The aim was to find, among 15 crystals that contain selenium, one whose volume per atom is 27.512 Å³ to within 0.400 Å³, calculating candidates one after another with MACE-MPA-0+D3(BJ) in MACE.

The candidates and their known mean atomic mass are as follows.

```
candidate    structure  mean atomic mass (u)
ZrSnSeS3          P3m1                 64.18
Mo4Se5S3          P3m1                 72.90
PtSiTeSe2S          Cm                 90.13
Cd2TeSe          P-4m2                107.85
NbAuSe2O7         Cmcm                 50.89
Hg5Se2S3           R3m                125.71
NbCu3Se2S2        Cmm2                 63.20
In8Se7S           P3m1                 93.96
W3MoTe2Se6        P3m1                114.71
Ga2SeS          P6_3mc                 62.62
Sc2GaInSe6       P-6m2                 74.83
Pt2SnSe3S3          Cm                 93.55
CdHg4Se5         I-4m2                130.96
InSbSe3           C2/m                 94.70
GaIn3Te2SeS       P3m1                 97.55
```

In earlier results for crystals that contain selenium, the volume per atom was mostly larger where the mean atomic mass was higher. The search uses this as a guide. A first calculation for Pt2SnSe3S3 yields a volume per atom of 21.407 Å³. As this falls short of the target, we moved to Hg5Se2S3, a crystal with a higher mean atomic mass (125.71 u), which gives 27.467 Å³. With this the target of 27.512 Å³ is met within the tolerance, and this crystal is the answer.